# Search over pressure for a target lattice parameter c in MoP (WC type)

Below, the pressure is varied for MoP (WC type) until its lattice parameter c lies within 0.001 Å of 3.163 Å. The calculations were done in the unnamed plane-wave code with PBEsol. Keep in mind that runs exist for 0, 2, 4 and 6 GPa only.

The search begins with a run at 0 GPa. The result is 3.173 Å.

Given that the value is too high and that pressure usually shortens the lattice parameters, the appropriate next setting is 2 GPa. It yields 3.168 Å.

A linear estimate from the last two runs puts the target near 4.0 GPa. We use the closest available setting, 4 GPa, and get 3.163 Å.

With this result the target of 3.163 Å is met, and the search ends.